For AlNiCuRu (P4mm), we searched for the strain along [001] under uniaxial stress yielding a uniaxial stress of -1.4 GPa within 0.2 GPa, with each run calculated at the WC level in SIESTA. Runs can be carried out only at -2, -1, +1 and +2 %, with no intermediate settings.

At -2 %, the initial run returns -2.7 GPa. It is known that more stretching needs more tensile stress. As the value reached so far is too low, the search moves to the side this points to, where -1 % gives -1.4 GPa. After two runs, the setting -1 % yields -1.4 GPa, which satisfies the target of -1.4 GPa.